The aim was to find the biaxial strain in its plane at which the band gap of BiSbTe3 (single layer) reached 0.480 eV, within 0.020 eV. This was answered with LDA calculations in FLEUR. The crystal structures had been relaxed with PBEsol beforehand. Runs were possible only at the following settings: -3, -1.5, 0, +1.5 and +3 %.

The first run, at 0 %, gave 0.724 eV.

The value was too high. With only one run, the direction was unknown, so a second run followed at +3 %, giving 0.469 eV.

The result fell within the tolerance, and no further runs were needed.